## Finding the strain along [0001] under uniaxial stress that gives CoRh (R-3m) a chosen volume per atom

This section searches for the strain along [0001] under uniaxial stress that gives CoRh (R-3m) a volume per atom of 12.28 Å³, within 0.01 Å³, using PBEsol in VASP 6.6.1. The workflow can run calculations only at -0.8, 0, +0.8 and +1.6 %.

Our first setting is 0 %. The result is 12.21 Å³.

So far the result is too low, and stretching a crystal usually gives it more volume. The search therefore moves to +0.8 %, on the side that corrects this, and obtains 12.28 Å³.

With that, the target is reached within the tolerance and the workflow stops.